Which of the 11 films with (100) faces reaches an ionisation energy of 4.34 eV, within 0.20 eV? We answer this by calculating candidates one at a time with PBEsol in VASP 6.6.1. For each candidate, the mean nearest-neighbour distance is known from previous calculations, as listed below.

| candidate | crystal structure | film | mean nearest-neighbour distance (Å) |
|---|---|---|---|
| BAsO4(100) | I-4 | 9.0 Å | 1.5111 |
| ZnSiN2(100) | Pna2_1 | 7.9 Å | 1.7472 |
| Be4CdSe5(100) | I-4m2 | 3.7 Å | 2.1722 |
| Al2InP3(100) | Imm2 | 5.9 Å | 2.3724 |
| Zn5TeSeS3(100) | Imm2 | 3.9 Å | 2.2974 |
| AlPO4(100) | I-4 | 10.1 Å | 1.5772 |
| CoIrSi2(100) | P2_1 | 4.6 Å | 2.3259 |
| Ga5SbP4(100) | I-4m2 | 7.9 Å | 2.3643 |
| CdCu2GeSe4(100) | I-42m | 5.7 Å | 2.3294 |
| Al4InAs2P3(100) | Imm2 | 8.0 Å | 2.3830 |
| SnPb2Te2Se(100) | Imm2 | 4.4 Å | 2.8635 |

For films with (100) faces, previous results suggest that the mean nearest-neighbour distance and the ionisation energy tend to move in opposite directions: a larger mean nearest-neighbour distance mostly means a lower ionisation energy. The search makes use of this. Our first calculation was for Al4InAs2P3(100). Its ionisation energy is 5.39 eV. The result is above the target, which points to a crystal with a larger mean nearest-neighbour distance. Next is SnPb2Te2Se(100) (2.8635 Å), giving 4.34 eV. That matches the target of 4.34 eV within the tolerance, and the search ends after two runs.